The aim is the share of Au replaced by Co at which Au (fcc) has a Poisson's ratio of 0.3929 (tolerance 0.0100). Runs were done with EAM in LAMMPS 22 Jul 2025. The setting can only take the values 0, 50, 75 and 100 %.

At 0 % the result is 0.4219. Too high at the extreme setting means the remaining settings are all on one side. The next run uses 50 % and returns 0.3741. The target of 0.3929 falls between the results for 0 % and 50 %, which are adjacent settings, and both miss it by more than the tolerance. Best available: 50 %, giving 0.3741. A straight line between the two reaches the target near 30 %.